The aim was to find the share of Sr replaced by Ba at which the band gap of NaSrP (P-62m) reached 0.81 eV, within 0.02 eV. This was answered with PBEsol calculations in the unnamed plane-wave code. The set of settings was fixed in advance at 0, 33.3, 66.7 and 100 %, so runs could be made at these values only.

A first run at 66.7 % gave 1.00 eV.
The result exceeded the target, but a single run gave no direction. A second run at 33.3 % gave 1.19 eV.
The last step had gone the wrong way, so the next run was made on the other side, at 100 %. It gave 0.80 eV.
The value lay within the tolerance, which ended the search.
By interpolation, 0.81 eV itself corresponded to about 98.3 %.